Calculations with the unnamed code at the PBEsol level were carried out candidate by candidate to find which of 13 crystals that contain cobalt has a bulk modulus of 109.3 GPa within 4.0 GPa. Earlier calculations provide the volume per atom for every candidate, as summarized below.

| candidate | structure | volume per atom (Å³) |
|---|---|---|
| TiTaCo6 | P-6m2 | 11.306 |
| AlGa2Co2 | P-3m1 | 13.239 |
| AlCoCuRu | P4mm | 12.053 |
| Co2Sn3Pb | Fmm2 | 18.345 |
| Zr3TiCo4Sb4 | P-43m | 17.786 |
| Fe2CoGe | F-43m | 11.163 |
| CoMoSi4 | Cmmm | 12.687 |
| Al2CoAu | Heusler | 13.556 |
| CoRuSi2 | P4/mmm | 11.411 |
| CoWMo2Si8 | Immm | 12.961 |
| Co3Ge2 | P-6m2 | 12.460 |
| LiCoO2 | R-3m | 7.897 |
| MgCoGeO4 | Imma | 10.274 |

The choice among the candidates is guided by earlier results for crystals that contain cobalt, in which a larger volume per atom mostly came with a lower bulk modulus. A first calculation for Al2CoAu gives 165.1 GPa. As the result is too high, Zr3TiCo4Sb4 was taken next because of its larger volume per atom, 17.786 Å³, and it gives 151.0 GPa. The value lies above the target, and the next candidate, Co2Sn3Pb, has a larger volume per atom of 18.345 Å³. It yields 108.5 GPa. This crystal is therefore the one that was looked for, and the search ends after three runs.